# Screening crystals that contain calcium for a target band gap

The aim is to find, among 10 crystals that contain calcium, one with a band gap of 2.3 eV, within 0.1 eV. We calculate the band gap for one candidate at a time with LDA in PySCF. The crystal structures were relaxed with PBEsol before these calculations.

The table below gives the known mean atomic mass of each candidate.

\begin{tabular}{lrr}
\hline
candidate & structure & mean atomic mass (u) \\
\hline
Ca4SO3 & Pm-3m & 30 \\
Ca2AlSbO6 & Fm-3m & 32 \\
CaBi3 & Cu3Au type & 167 \\
CaIn & I4/mmm & 77 \\
CaSn3 & Cu3Au type & 99 \\
Ca5As3H & P6\_3/mcm & 47 \\
CaSc2Sn2 & P4mm & 73 \\
Ca4TeS3 & Pm-3m & 48 \\
CaPt5 & P6/mmm & 169 \\
CaTe & rock salt & 84 \\
\hline
\end{tabular}

In earlier results for crystals that contain calcium, the ones with a higher mean atomic mass have mostly had a smaller band gap. We use this to pick the next candidate. The search begins with CaIn, at 0.0 eV. The result is below the target, so the next candidate should have a lower mean atomic mass. Ca4SO3, with 30 u, comes out at 2.7 eV. The last two results, joined by a straight line, point to a mean atomic mass near 37 u. Of the remaining crystals, Ca2AlSbO6 fits best (32 u). Its result is 2.4 eV. This crystal is the one we were after, and the search ends.